Screening of crystals that contain calcium for a target elastic constant C44

Among 13 crystals that contain calcium, the one with an elastic constant C44 of 40.1 GPa, within 1.0 GPa, is sought. The elastic constant C44 is calculated for one candidate at a time with PET-OMat-S in UPET 0.3.1. Values of mean nearest-neighbour distance from earlier calculations are given below for all candidates.

\begin{tabular}{lrr}
\hline
candidate & structure & mean nearest-neighbour distance (Å) \\
\hline
Ca3GeAs & Pm-3m & 2.9818 \\
CaFeCoBi2 & I-4m2 & 2.8267 \\
CaCu2GeSe4 & I-42m & 2.4829 \\
CaSm & P4/mmm & 3.6063 \\
CaCdFe4O8 & R3m & 2.0192 \\
Ca6AsPN2 & P4/mmm & 2.5661 \\
CaAl2SiPb & P3m1 & 2.6839 \\
Ca3Ag3As2P & P-6 & 2.8148 \\
Ca2Ge & antifluorite & 3.1220 \\
CaMn3Te4 & P-3m1 & 2.9253 \\
CaCoNiAs2 & I-4m2 & 2.5103 \\
CaZnNiP2 & I-4m2 & 2.5163 \\
CaFeCoP2 & I-4m2 & 2.3716 \\
\hline
\end{tabular}

For crystals that contain calcium, a larger mean nearest-neighbour distance has been found in earlier results to go mostly with a lower elastic constant C44, and the selection was guided accordingly. The first candidate is CaAl2SiPb, for which an elastic constant C44 of 1.6 GPa is obtained. As the value falls short of the target, a candidate with a smaller mean nearest-neighbour distance is chosen, namely CaCdFe4O8 (2.0192 Å), which yields 40.1 GPa. This is within the tolerance of the target, 40.1 GPa, and this crystal is therefore identified as the one sought. The search ended after two runs.